Among 11 crystals that contain nickel, one is to be found whose maximum zone-centre phonon frequency without LO shift equals 395 cm⁻¹ within a tolerance of 9 cm⁻¹. The candidates are calculated one after another, with SevenNet-l3i5 in SevenNet.

Earlier calculations give the mean nearest-neighbour distance of the candidates, which is tabulated below.

| candidate | structure | mean nearest-neighbour distance (Å) |
|---|---|---|
| CoNi2WSi8 | P2/m | 2.3383 |
| Mn3CoNiPt | P4mm | 2.5430 |
| NiCuAg2Sn4 | C2/m | 2.6519 |
| Co2Ni2RuSi10 | R3m | 2.3154 |
| ZrNi6Mo | Pmm2 | 2.4866 |
| Ni2Cu2Ru | C2/m | 2.5035 |
| CoNiCuPt | Pmmm | 2.5766 |
| Fe3Ni3Pt2 | P-4m2 | 2.5793 |
| MnNiBi2 | P-3m1 | 2.7499 |
| Al4CoNiAg2 | I4mm | 2.5674 |
| Sr2NiCuAs2 | P-6m2 | 2.6993 |

Among crystals that contain nickel, a larger mean nearest-neighbour distance has mostly been found to go with a lower maximum zone-centre phonon frequency without LO shift. The choice of candidates is guided accordingly.

The first candidate is MnNiBi2, and its maximum zone-centre phonon frequency without LO shift is found to be 152 cm⁻¹.

This is too low, so a crystal with a smaller mean nearest-neighbour distance is taken next: Co2Ni2RuSi10, whose mean nearest-neighbour distance is 2.3154 Å. It gives 439 cm⁻¹.

From a linear estimate based on the last two results, the target should be met at a mean nearest-neighbour distance near 2.3820 Å. The closest candidate left is CoNi2WSi8, with 2.3383 Å, for which 401 cm⁻¹ is obtained.

This result is within the tolerance of the target, so the search among the crystals is complete.